Y2Zr2O7 (Fd-3m): finding the biaxial strain in the (001) plane that gives the wanted band gap

Our target is a band gap of 2.63 eV for Y2Zr2O7 (Fd-3m), within 0.01 eV. We vary the biaxial strain in the (001) plane and calculate each setting with PBEsol in the unnamed code. At present the workflow accepts just the settings -2.4, -1.6, -0.8 and 0 %.

We start at 0 % and get 2.76 eV. At the outermost setting the first run gives a value that is too high. The remaining candidates all lie on one side, and the next run, with -1.6 %, gives 2.62 eV. That meets the tolerance, and the search for 2.63 eV ends here.